**Finding the strain along [110] under uniaxial stress that gives SiC (zinc blende) a desired density**

At which strain along [110] under uniaxial stress does the density of SiC (zinc blende) come to 3.22 g/cm³, within a tolerance of 0.01 g/cm³? To answer this, a series of PBE calculations was run in CP2K. Calculations are available only at -3, -1.5, 0, +1.5 and +3 %, so the answer can be given only in terms of these settings.

A first calculation at 0 % gives a value of 3.18 g/cm³. The present value is too low. Given that stretching a crystal usually lowers its density, the appropriate step is towards −1.5 %, and the run at that setting returned 3.21 g/cm³. No further calculation is required, as this result already lies within the tolerance.